## Solution: tuning the mean nearest-neighbour distance of TiCu (P4/nmm) through the shear strain between [001] and [100]

Question: for which shear strain between [001] and [100] is the mean nearest-neighbour distance of TiCu (P4/nmm) equal to 2.5705 Å, within 0.0010 Å? I settle it with calculations at the r2SCAN+D3(BJ)-ATM level in the unnamed plane-wave code. I can only carry out calculations at 0, +0.75, +1.5 and +2.25 % and at no other setting.

Starting at +1.5 %, I get 2.5554 Å.

The result falls short of the target. I do not yet know the direction, so I try +0.75 % next, giving 2.5627 Å.

A linear estimate from the last two runs puts the target at about −0.05 %. I use the nearest setting, 0 %, and obtain 2.5699 Å.

With this I have met the target of 2.5705 Å after three runs.